We want to know at what pressure the minimum direct gap of KI (rock salt) comes to 4.8 eV, give or take 0.1 eV. To find out, we run PBE in FLEUR. The geometries come from an earlier relaxation with r2SCAN. You can pick from 0, 2, 4, 6 and 8 GPa, and no other settings are possible for the runs.

Starting at 0 GPa, we obtain 3.9 eV. The first run used the setting at one end of the range, and its result was too low. That leaves only the settings on one side, so the next run uses 2 GPa, which gives 4.2 eV. A linear estimate from the last two runs points to about 6.0 GPa. We take 6 GPa, the closest available setting, and get 4.6 eV. A straight line through the last two runs reaches the target at about 8.0 GPa. The nearest setting available is 8 GPa, which gives 4.8 eV. The result lies within the tolerance, which completes the search.

The following table gives each run mentioned so far, in the order in which it was made.

```json
[
  {"pressure (GPa)": 0, "minimum direct gap (eV)": 3.9},
  {"pressure (GPa)": 2, "minimum direct gap (eV)": 4.2},
  {"pressure (GPa)": 6, "minimum direct gap (eV)": 4.6},
  {"pressure (GPa)": 8, "minimum direct gap (eV)": 4.8}
]
```